Target lattice parameter a 6.110 Å, tolerance 0.020 Å, among 15 crystals with the Heusler structure that contain nickel. Calculations one candidate at a time, PET-OMat-S in UPET 0.3.1. Each candidate's mean atomic mass is already available:

| candidate | mean atomic mass (u) |
|---|---|
| AlNi2Mo | 60.1 |
| NbAlNi2 | 59.3 |
| TiInNi2 | 70.0 |
| MnGaNi2 | 60.5 |
| Co2NiGe | 62.3 |
| ZnNi2Pb | 97.5 |
| Ti2NiIr | 86.7 |
| MnInNi2 | 71.8 |
| AlNi2Ru | 61.4 |
| Ni2CuMo | 69.2 |
| CoNi2Sn | 73.8 |
| MnTlNi2 | 94.2 |
| GaNi2Cu | 62.7 |
| MnAlNi2 | 49.8 |
| LiNi2Sn | 60.8 |

For crystals with the Heusler structure that contain nickel, mean atomic mass and lattice parameter a have mostly risen together in earlier results: a higher mean atomic mass, a larger lattice parameter a. Candidates are picked accordingly.

First run on NbAlNi2: 5.990 Å. Being below the target, this result points to a crystal with a higher mean atomic mass. Ni2CuMo, whose mean atomic mass is 69.2 u, gives 5.812 Å. Contrary to the expected trend, Ni2CuMo ends up further from the target. The mean atomic mass does not account for everything. Since the value is below the target, ZnNi2Pb follows, with its higher mean atomic mass of 97.5 u. It gives 6.194 Å. From a linear estimate the target lies at a mean atomic mass of about 91.3 u. MnTlNi2, with 94.2 u, comes nearest of those left and gives 6.119 Å. The target was 6.110 Å, and this crystal meets it. Search stopped after four runs.